The question is at which pressure the Debye temperature of ScAl3 (Cu3Au type) reaches 734 K, within 7 K. It is answered by PBEsol calculations in VASP. No settings other than 0, 5, 10, 15 and 20 GPa are accessible for the runs.

The first run is made at 20 GPa, and 767 K is obtained. Too high a value was returned by the first run, made at an extreme setting. This left settings on a single side, of which 10 GPa was taken next. It gave 706 K.

The last two runs are joined by a straight line, which meets the target at about 14.6 GPa. The nearest setting, 15 GPa, gives 738 K. This result is accepted, as it falls within the tolerance of the target. The search required three runs.